Finding the pressure that gives GeO2 (Pa-3) the wanted mean nearest-neighbour distance

Here's a search for the pressure at which GeO2 (Pa-3) has a mean nearest-neighbour distance of 1.9294 Å (tolerance 0.0010 Å). All runs are CHGNet 0.3.0+D3(BJ), done in the chgnet package. We can only run at 0, 3, 6 and 12 GPa, which means the closest match among those is the best we can report.

I started at 0 GPa and got 1.9374 Å. As the value is too high and pressure usually brings the atoms closer together, the search shifts to 3 GPa. That run gave 1.9292 Å.

This one is inside the tolerance, which ends the search. Between the calculated settings, interpolation puts exactly 1.9294 Å at around 2.93 GPa.